I looked for the pressure that brings the minimum direct gap of Y2InN3 (P-3m1) to 1.853 eV, within 0.006 eV, using PBEsol in FLEUR and trying one setting after another. The settings open to us are 0, 5, 10 and 15 GPa, and no other values can be run.

At 0 GPa, the first calculation came out at 1.921 eV. With the first run at the very end of the range and its value too high, there was just one direction left to go. 5 GPa came next and gave 1.895 eV. From a linear estimate based on the last two runs, the target should lie near 13.1 GPa, so I went to the nearest available setting, 15 GPa, and got 1.841 eV. The results at 5 GPa and 15 GPa lie on either side of the target, so I ran 10 GPa, which sits between them. It came out at 1.870 eV. No setting reached the target in the end. 10 GPa and 15 GPa are neighbours among the available settings, and 1.853 eV lies between their results, yet neither result falls within the tolerance. The closer of the two is 15 GPa, with 1.841 eV, and a straight line between them reaches the target at about 12.9 GPa.